Among 9 films that contain gallium, one with an ionisation energy of 5.445 eV, to within 0.040 eV, is sought. Each candidate is calculated in turn with PBEsol in SIESTA. Before these calculations, all structures had been relaxed with PBE. The table lists the band gap of each candidate from earlier calculations.

| candidate | crystal structure | film | band gap (eV) |
|---|---|---|---|
| GaInAsP(11-20) | R3m | 4.1 Å | 1.8 |
| Ga4InSb5(11-20) | R3m | 4.5 Å | 1.1 |
| GaInSbAs(11-20) | R3m | 6.6 Å | 0.4 |
| Ga2PN(11-20) | P3m1 | 5.3 Å | 1.0 |
| AlGaO3(11-20) | R-3 | 4.9 Å | 1.9 |
| GaInSbP(11-20) | R3m | 8.6 Å | 0.9 |
| AlGa2Sb3(11-20) | P3m1 | 8.8 Å | 0.8 |
| Al2Ga3InN6(100) | – | 10 Å, In at the surface | 1.5 |
| MgScGaO4(11-20) | R3m | 8.3 Å | 3.1 |

For films that contain gallium, earlier results link the band gap to the ionisation energy: where the band gap is larger, the ionisation energy is mostly higher. The choice of candidates follows this.

A first calculation for GaInSbAs(11-20) yields 4.751 eV. The target lies above this value, so Ga4InSb5(11-20), at a larger band gap of 1.1 eV, is calculated next: 4.788 eV. With the value too low, the next candidate is AlGaO3(11-20), with a larger band gap (1.9 eV). It yields 6.791 eV. By a straight line through the two latest results, the target lies near a band gap of 1.4 eV. The nearest remaining candidate is Al2Ga3InN6(100), with 1.5 eV, which gives 5.445 eV. This crystal meets the target of 5.445 eV, so the search stops here.